Which of 12 crystals that contain phosphorus has a density of 3.8 g/cm³, within 0.2 g/cm³? The density is calculated for one candidate at a time, with PBE in the unnamed plane-wave code. The mean atomic mass is already known for every candidate:

| candidate | mean atomic mass (u) |
|---|---|
| Al2Ga8Sb6AsP3 (P1) | 75.51 |
| Ca3TiP2C (P-6m2) | 34.58 |
| Al2GaAs2P (Imm2) | 50.75 |
| RuP2 (Pnnm) | 54.34 |
| AlIn3As2P2 (Pmm2) | 72.90 |
| Al2P3H3O9 (P6_3/m) | 17.29 |
| AlInP2 (Cm) | 50.94 |
| Hf2Si2PCl (P4mm) | 79.93 |
| AlBP2 (C2/m) | 24.93 |
| Ga4SbAsP2 (Pm) | 67.19 |
| AlGaIn2AsP3 (Pmm2) | 61.77 |
| Ni3P (I-4) | 51.76 |

Known trend for crystals that contain phosphorus: mean atomic mass and density mostly rise together. The choice of candidates follows this. The first candidate is AlBP2. Its density comes out as 2.6 g/cm³. The value is too low, so the search moves to a higher mean atomic mass. Ca3TiP2C has 34.58 u, and its result is 2.6 g/cm³. Too low. So the next pick has a higher mean atomic mass. Al2GaAs2P, with 50.75 u, gives 3.7 g/cm³. This crystal fits. The search is complete after three runs.